We search 9 crystals that contain carbon for an elastic constant C11 of 461 GPa, within 8 GPa. Each candidate is calculated in turn with PET-MAD-S 1.6 in UPET 0.3.1. Earlier calculations provide the formation energy for all candidates. They are listed here.

```
candidate	formation energy (eV/atom)
TiWCN (R3m)	-0.7699
HfTi2CN2 (P3m1)	-1.6950
ZrVCN (P4/mmm)	-0.9953
Ta3WC4 (R-3m)	-0.4927
Si4SnC3 (P3m1)	0.3490
Zr2Hf2C3N (R-3m)	-1.3511
Ta2CS (P6_3/mmc)	-0.8888
MoSiC2 (P-4m2)	0.3172
RbTi2PC (P4mm)	-0.5535
```

For crystals that contain carbon, a higher formation energy mostly goes with a lower elastic constant C11. The choice of candidate follows this.

We start with Zr2Hf2C3N, which gives 424 GPa. This is too low. A crystal with a lower formation energy is next: HfTi2CN2, with -1.6950 eV/atom. It gives 464 GPa. This is the crystal sought. The search ends after two runs.